We search 11 crystals that contain niobium for one with a formation energy of −1.1160 eV/atom (to within 0.1000 eV/atom), calculating candidates one by one with r2SCAN+D3(BJ) in the unnamed code. The mean atomic mass is already known for each candidate and is listed below.

| candidate | mean atomic mass (u) |
|---|---|
| NbN (NiAs type) | 53.5 |
| NbWTe2S2 (P-6m2) | 99.3 |
| NbWMo2Se8 (Pmm2) | 91.7 |
| NbBiC2 (P6_3mc) | 81.5 |
| Nb2W2MoS10 (Cm) | 64.7 |
| NbCuRhRu (P4mm) | 90.1 |
| NbBr5 (I4/m) | 82.1 |
| Ba2SrCaNb2O9 (P-3m1) | 48.8 |
| NbW3Se8 (Pmm2) | 106.3 |
| Nb3ReSe8 (Cm) | 91.4 |
| Ta3NbO10 (Pm) | 56.8 |

Earlier results for crystals that contain niobium show that those with a higher mean atomic mass mostly have a higher formation energy, which guides our choice among them.

1. The first result, for NbCuRhRu, is −0.2521 eV/atom.
2. To bring the value down, the search moves to a lower mean atomic mass and takes NbBiC2 (81.5 u), which gives 0.6761 eV/atom.
3. For NbBiC2, the value went the wrong way despite its mean atomic mass, which shows that other factors matter too. The search goes on. To bring the value down, the search moves to a lower mean atomic mass and takes Ba2SrCaNb2O9 (48.8 u), which gives −3.1460 eV/atom.
4. A linear estimate from the last two points suggests a mean atomic mass near 66.2 u. Of those left, Nb2W2MoS10, at 64.7 u, comes closest and yields −1.1239 eV/atom.

This is the crystal we were after, which completes the search.